### A search among crystals that contain aluminium for a wanted value of maximum zone-centre phonon frequency without LO shift

Among 10 crystals that contain aluminium, I looked for one with a maximum zone-centre phonon frequency without LO shift of 277 cm⁻¹ (within 20 cm⁻¹), calculating candidates one by one with PET-MAD-S 1.6 in UPET.

The table below gives the bulk modulus of the candidates, taken from earlier calculations.

\begin{tabular}{lrr}
\hline
candidate & structure & bulk modulus (GPa) \\
\hline
Al5As4P & Imm2 & 69.9 \\
Al2WSnO8 & Cm & 172.8 \\
TiNbAl6 & C2/m & 109.8 \\
AlGaCuSe4 & I-4 & 41.3 \\
Al3Ga4InSb8 & R3m & 48.1 \\
BaAlGa & P-6m2 & 38.8 \\
YSc4AlN6 & P2/m & 191.0 \\
AlW7 & P2/m & 225.9 \\
Th2Al & I4/mcm & 56.3 \\
Ti3AlSi & Pm-3m & 108.2 \\
\hline
\end{tabular}

Among crystals that contain aluminium, a higher bulk modulus has generally gone together with a higher maximum zone-centre phonon frequency without LO shift in earlier results. The selection here is guided accordingly.

1. Starting with Al2WSnO8, the result is 1007 cm⁻¹.
2. Since the result is above the target, I chose a crystal with a lower bulk modulus, namely BaAlGa (38.8 GPa), which gave 263 cm⁻¹.

BaAlGa meets the target with 263 cm⁻¹, after two runs.